# Uniaxial stress of FeTe2 (Pnnm) as a function of strain along [010] under uniaxial stress

This section determines, by PBEsol calculations in VASP 6.6.1, the strain along [010] under uniaxial stress that brings the uniaxial stress of FeTe2 (Pnnm) to -2.244 GPa within 0.500 GPa. Calculations are available only at the following settings: -2, -1, +1 and +2 %.

At +1 % the calculation yields 2.311 GPa. It is known that more stretching needs more tensile stress. With the present value too high, the next run uses -2 % and gives -5.102 GPa. A straight line through the last two runs reaches the target at about -0.8 %. The nearest available setting is -1 %, which gives -2.498 GPa. The tolerance is met, and no further runs are needed. The search took three runs.